For Ga3AlN4 (P-43m), I searched for the strain along [111] under uniaxial stress that gives a maximum zone-centre phonon frequency without LO shift of 694.8 cm⁻¹, within 0.7 cm⁻¹. The runs used PBEsol in VASP. I can only run it at -1, -0.5, 0, +0.5 and +1 %.

Starting at -1 %, I got 699.8 cm⁻¹.

Since the first run already used a setting at the end of the range, there was nowhere to go but back. Its value had been too high. I moved to 0 %. That run gives 692.8 cm⁻¹.

A linear estimate through the last two runs points to about -0.29 %. -0.5 % is the nearest setting available, and it gives 696.1 cm⁻¹.

The target of 694.8 cm⁻¹ lies between the results for -0.5 % and 0 %. These two are neighbouring settings. Neither result is within the tolerance. The closer one is -0.5 %, with 696.1 cm⁻¹. A straight line between the two results would reach the target at about -0.30 %.